Out of 12 point defects in crystals that contain aluminium, we wanted the one whose substitution energy is 4.188 eV, give or take 0.200 eV. Each candidate was calculated in turn with SevenNet-l3i5, using SevenNet.

The table below lists the change in volume per atom for each candidate, as known from earlier calculations.

| candidate | crystal structure | defect | change in volume (%) |
|---|---|---|---|
| Al4Ga2As5P | P3m1 | Te-doped, cell of 36 atoms | 1.564 |
| AlNi | CsCl type | Co-doped, cell of 32 atoms | -0.113 |
| Al3InN4 | P-43m | Cd-doped, cell of 32 atoms | 0.756 |
| InAlN2 | P3m1 | Cd-doped, cell of 32 atoms | 2.710 |
| Al2Ni12BiSb | Fmm2 | Ga-doped, cell of 32 atoms | 0.139 |
| AlAgTe2 | I-42d | P-doped, cell of 32 atoms | -2.286 |
| AlCu | WC type | Ge-doped, cell of 36 atoms | 0.351 |
| Al2SbAs | P-4m2 | Ge-doped, cell of 32 atoms | -0.020 |
| Al2Ga3Sb5 | R3m | Pb-doped, cell of 30 atoms | 2.420 |
| NbAl6W | Cmmm | Sn-doped, cell of 32 atoms | 1.568 |
| AlCu2BS4 | I-4 | Sn-doped, cell of 32 atoms | 1.910 |
| Zn3Al2SnO8 | Cm | Pb-doped, cell of 28 atoms | 6.961 |

Among point defects in crystals that contain aluminium, a larger change in volume per atom has mostly gone with a higher substitution energy in earlier results. I used that to guide the choice.

Starting with P-doped AlAgTe2, the calculated substitution energy is 0.546 eV.

This is less than the target, which points toward a larger change in volume per atom. Sn-doped AlCu2BS4, with 1.910 %, gives 2.103 eV.

Too low, so the next choice is a crystal whose change in volume per atom is larger. That is Cd-doped InAlN2, at 2.710 %, and it comes out at 4.185 eV.

That is close enough to 4.188 eV, so the search stops with this crystal.